### Tuning the band gap of TlBiSe2 (R-3m) by pressure

We seek the pressure that brings the band gap of TlBiSe2 (R-3m) to 0.415 eV. The tolerance is 0.030 eV. Calculations use r2SCAN in VASP 6.6.1. Calculations are available only at 0, 1.5, 3 and 6 GPa.

We start at 0 GPa. This gives 0.464 eV.
The search began at an end of the available settings. That result exceeds the target. The next candidate is 1.5 GPa, on the only side left. It yields 0.334 eV.
Results for 0 GPa and 1.5 GPa enclose the target of 0.415 eV. These settings are neighbours, and both miss the tolerance. The best result is 0.464 eV, for 0 GPa. Interpolating linearly gives an estimate of about 0.6 GPa.